A search among crystals of the Cu3Au type that contain gold for a chosen bulk modulus

This search aimed to find, among 11 crystals of the Cu3Au type that contain gold, one whose bulk modulus came within 5 GPa of 170 GPa. Each candidate was calculated in turn with MACE-MPA-0 using MACE.

Values of the formation energy for all candidates came from earlier calculations and are shown below.

| candidate | formation energy (eV/atom) |
|---|---|
| Co3Au | 0.19 |
| Ti3Au | -0.23 |
| AuSn3 | 0.03 |
| Au3Pd | -0.08 |
| AuPt3 | 0.07 |
| Ag3Au | -0.04 |
| Ni3Au | 0.10 |
| Fe3Au | 0.14 |
| AuRh3 | 0.18 |
| AgAu3 | -0.04 |
| Zn3Au | -0.12 |

For crystals of the Cu3Au type that contain gold, a higher formation energy had mostly coincided with a higher bulk modulus in earlier results, so candidates were selected with this in mind. For the first candidate, Ti3Au, the calculation gave a bulk modulus of 137 GPa. As the result lay below the target, Zn3Au was taken next for its higher formation energy of -0.12 eV/atom, and it gave 92 GPa. For Zn3Au the result went the wrong way, which showed that the formation energy alone did not determine the outcome. The search was nevertheless continued. To bring the value up, the search moved to a higher formation energy: Ni3Au, with 0.10 eV/atom, gave 173 GPa. With this result the crystal being looked for had been found, after three runs.